### Search over pressure for a target density of Ti3Nb2V2N7 (R3m)

The aim is to find the pressure at which Ti3Nb2V2N7 (R3m) has a density of 6.982 g/cm³, within 0.040 g/cm³. Each run is a PBEsol calculation in VASP. Calculations are limited to 0, 5, 10 and 20 GPa.

The search begins at 10 GPa, which gives 6.873 g/cm³.
Value too low. The correction follows from the fact that pressure raises the density, so 20 GPa is run next and gives 7.057 g/cm³.
The search ends without a match. Interpolating linearly between 10 GPa and 20 GPa puts 6.982 g/cm³ near 15.9 GPa, but no available setting lies there. 20 GPa comes closest, at 7.057 g/cm³.